This section describes a search for the biaxial strain in the (001) plane that brings the volume per atom of TaPt3 (Pmmn) to 15.32 Å³, with a tolerance of 0.02 Å³. All runs use r2SCAN in VASP. Only the settings -3, -2, -1 and 0 % are available for runs.

The search is started at 0 %, where 15.64 Å³ is found.
So far the result is too high. It is known that stretching a crystal usually gives it more volume. The search is therefore moved to −2 %, and 15.32 Å³ is obtained.
The search therefore ends, the target of 15.32 Å³ having been reached within the tolerance after two runs.